### Search over the strain along [11-20] under uniaxial stress for a desired bulk modulus of TiSiC2 (P3m1)

This search looks for the strain along [11-20] under uniaxial stress that brings the bulk modulus of TiSiC2 (P3m1) to 173.7 GPa, with a tolerance of 0.7 GPa, using PBEsol calculations run in Quantum ESPRESSO. The available settings for this search are 0, +0.75, +1.5 and +2.25 %, so the answer has to be taken from these alone.

We begin at 0 %, which yields 179.6 GPa. With the first run at the extreme setting and its value too high, there is no room to move outward. The search proceeds with +0.75 % and obtains 176.0 GPa. From a straight line through the latest two values, the target falls at roughly +1.23 %. Running the nearest setting, +1.5 %, gives 172.3 GPa. No setting among those available is within the tolerance. The results for the neighbouring settings +0.75 % and +1.5 % enclose the target of 173.7 GPa, and the nearer one is +1.5 % with 172.3 GPa. If the result varies linearly between them, the target corresponds to about +1.22 %.